This section determines the biaxial strain in the (001) plane at which SiGeO4 (Cmmm) attains a mean nearest-neighbour distance of 1.8394 Å, with a tolerance of 0.0010 Å. All runs use PBE in GPAW 26.7.0. The available runs are limited to -1.5, -0.75, 0, +0.75 and +1.5 %.

We begin at 0 %. The result is 1.8292 Å. The value so far is too low. It is known that stretching a crystal usually moves its atoms apart. The next setting is therefore +1.5 %, on the side this points to. It gives 1.8388 Å. With this result the target is met within the tolerance. In total the search took two runs.